Search among crystals of four elements by formation energy

This section searches 8 crystals of four elements for one with a formation energy of -2.983 eV/atom, within 0.100 eV/atom, calculating one candidate at a time with LDA in SIESTA 5.4.2.

Already available for all candidates is the mean atomic mass, listed here.

| candidate | structure | mean atomic mass (u) |
|---|---|---|
| SiGePb2O8 | C2/m | 54 |
| TiAlCN | P4/mmm | 25 |
| BaCd2SbP | P3m1 | 103 |
| KNaNb2O6 | R3 | 34 |
| BaNb2PbO6 | P4/mmm | 63 |
| Nb2Mo2Se7S | P3m1 | 80 |
| Al3GaIn2As6 | Cm | 69 |
| GeSnTeS | Amm2 | 88 |

In earlier results for crystals of four elements, those with a higher mean atomic mass were mostly the ones with a higher formation energy. This is used to pick the next candidate.

1. The first candidate is BaCd2SbP, with a formation energy of -0.551 eV/atom.
2. Since the result is too high, the next candidate has a lower mean atomic mass. KNaNb2O6, with 34 u, gives -3.014 eV/atom.

That is close enough to -2.983 eV/atom, so the search stops after two runs.